### Matching a prescribed effective hole mass within a set of crystals of four elements

Among 9 crystals of four elements, the aim is to find one with an effective hole mass of 0.75 mₑ, within 0.05 mₑ, calculating one candidate at a time with mBJ in VASP 6.6.1. All calculations start from structures relaxed earlier with PBE. The table below lists the minimum direct gap of each candidate, taken from earlier calculations.

| candidate | minimum direct gap (eV) |
|---|---|
| LaYSc2O6 (P-3m1) | 4.53 |
| Mg3Zn4CdO8 (Pm) | 2.98 |
| TiSiPb2O6 (P4/mmm) | 1.88 |
| Li6AgBiO6 (R-3m) | 2.37 |
| YSc2Al2N5 (C2/m) | 2.43 |
| Li2Be2GeS (P4mm) | 1.40 |
| YAlGa2N4 (Pm) | 3.00 |
| YSc2InN4 (P4mm) | 1.40 |
| Zn2GaIn3O8 (Cm) | 2.39 |

For crystals of four elements, earlier results indicate that a larger minimum direct gap usually comes with a larger effective hole mass. The search uses this as a guide.

1. With LaYSc2O6 as the first candidate, the result is 2.08 mₑ.
2. Next comes TiSiPb2O6, chosen for its smaller minimum direct gap of 1.88 eV because the last result was too high, and it yields 0.52 mₑ.
3. According to a linear estimate from the last two results, the target lies at a minimum direct gap of about 2.27 eV. Among those left, Li6AgBiO6 is nearest (2.37 eV) and gives 1.26 mₑ.

After three runs, the search ends without a match. Going by the results so far and the rule that guided the search, the wanted crystal should have a minimum direct gap between 1.88 eV and 2.37 eV, yet none of the untried candidates falls in that range. The closest result was that of TiSiPb2O6, with 0.52 mₑ.